The aim is to find which of 14 crystals that contain tin has a maximum atomic spin moment of 3.19 μB, within 0.20 μB, calculating one candidate at a time with PBE+U in VASP. Each candidate's volume per atom, taken from earlier calculations, appears in the following table.

| candidate | structure | volume per atom (Å³) |
|---|---|---|
| Co2Sn3O8 | R-3m | 13.3 |
| GdPd2Sn3 | Pbcm | 22.6 |
| V4Sn2O9F2 | C2/m | 12.7 |
| Eu2SnBi3 | P6_3/mmc | 34.5 |
| BaMn3Sn4O12 | Im-3 | 12.7 |
| NiSnOF5 | C2/m | 13.1 |
| CaCoSn2O6 | C2/c | 13.2 |
| Mn4Sn4O13 | F-43m | 11.7 |
| V3Ag2SnO8 | Cc | 12.4 |
| BaEuSnS4 | P2_1/c | 28.2 |
| Gd4IrSn | F-43m | 27.8 |
| Gd3NiSn2 | Pnma | 26.4 |
| Sr2Eu2Pd7Sn9 | P-4m2 | 24.4 |
| VCoSnO4 | Imma | 12.5 |

Guiding the choice is a rule from earlier results for crystals that contain tin: a larger volume per atom mostly comes with a larger maximum atomic spin moment.

1. Starting with GdPd2Sn3, the calculation gives 6.95 μB.
2. Since the result is above the target, Mn4Sn4O13 is chosen next for its smaller volume per atom of 11.7 Å³. Its result is 3.13 μB.

Being within the tolerance, this crystal concludes the search.